## The bulk modulus of crystals that contain lanthanum: a search for a target value

The task is to find a crystal with a bulk modulus of 60 GPa among 10 crystals that contain lanthanum. A result within 4 GPa counts. We run PBEsol in VASP 6.6.1, one candidate at a time.

From earlier calculations, we have the following values of mean nearest-neighbour distance.

| candidate | structure | mean nearest-neighbour distance (Å) |
|---|---|---|
| LaPdSn | half-Heusler | 2.9335 |
| La4AsN3 | Pm-3m | 2.7600 |
| LaRh2Si2 | I4/mmm | 2.5546 |
| La2SiGe | Amm2 | 2.8435 |
| CsK2La3S6 | C2/m | 2.9722 |
| LaGe | Pnma | 2.8948 |
| NaLaMg4As4 | P2/m | 2.7218 |
| LaOs2Si2 | I4/mmm | 2.5663 |
| La4P3Se | Pm-3m | 2.9914 |
| LaPb3Te4 | Pm-3m | 3.2328 |

Here a rule from crystals that contain lanthanum helps. As the mean nearest-neighbour distance goes up, the bulk modulus mostly goes down in these crystals. We choose accordingly. Candidate one is LaRh2Si2, with a result of 144 GPa. Since the value exceeds the target, the next candidate should have a larger mean nearest-neighbour distance. This is La4P3Se, at 2.9914 Å, which yields 80 GPa. Above the target, so the next candidate should have a larger mean nearest-neighbour distance. LaPb3Te4, at 3.2328 Å, gives 46 GPa. The search is over, and it found no match. Keep in mind what the rule told us. The wanted mean nearest-neighbour distance lies between 2.9914 Å and 3.2328 Å. Every untried candidate falls outside this range. For reference, LaPb3Te4 gave the closest result, 46 GPa.